### Selection of a crystal with a given band gap from crystals of space group Pmn2_1 that contain oxygen

Among 11 crystals of space group Pmn2_1 that contain oxygen, a crystal with a band gap of 6.013 eV (tolerance 0.200 eV) is sought. Candidates are calculated one after the other with PBE using Quantum ESPRESSO. Prior to these calculations, all structures were relaxed using PBEsol. The following table gives the mean atomic mass, already known, for every candidate.

```
candidate  mean atomic mass (u)
HfTiO4                       48
Li3PO4                       14
TaSO                         76
HfSiO4                       45
Li3AsO4                      20
NbBiO4                       61
HfVO4                        49
HfGeO4                       53
HfSnO4                       60
La2SeSO                      81
FeHO2                        22
```

Among crystals of space group Pmn2_1 that contain oxygen, those with a higher mean atomic mass have mostly been found to have a smaller band gap. The choice is guided accordingly.

For Li3AsO4, the first candidate, a band gap of 4.438 eV is calculated. Since the result is too low, a lower mean atomic mass is required. The candidate Li3PO4 (14 u) gives 6.133 eV. The target, 6.013 eV, is met by this crystal, which is therefore the one sought.